# Finding the biaxial strain in the (100) plane at which TiTaSe2S2 (C2/m) has the density we want

Which biaxial strain in the (100) plane brings the density of TiTaSe2S2 (C2/m) to 6.42 g/cm³? We accept anything within 0.01 g/cm³. To find out, we run PBE+D3(BJ) in VASP. Nothing between the listed points is computed. The available settings are -1.5, -0.75, 0, +0.75 and +1.5 %.

The search begins at 0 %, which gives 6.34 g/cm³. Right now we are too low. From physics, stretching a crystal usually lowers its density. So the next run should use -1.5 %. That run gives 6.49 g/cm³. Draw a straight line through the last two runs. It hits the target at about -0.80 %. The nearest setting we can use is -0.75 %, and it gives 6.42 g/cm³. This meets the target 6.42 g/cm³ within the tolerance. No more runs are needed.